This section locates the strain along [010] under uniaxial stress at which the calculated volume per atom of GaIn2P3 (Imm2) equals 23.077 Å³, within 0.020 Å³. All runs use PBEsol+D3 in GPAW 26.7.0. No setting other than -1.6, -0.8, 0, +0.8 and +1.6 % can be sampled.

At 0 %, the initial calculation yields 23.249 Å³. The value obtained so far is too high. It is known that stretching a crystal usually gives it more volume, so the search moves to -0.8 % and obtains 23.166 Å³. A straight line through the last two runs reaches the target at about -1.66 %. The nearest available setting, -1.6 %, gives 23.080 Å³. This lies within the tolerance, and the search ends after three runs.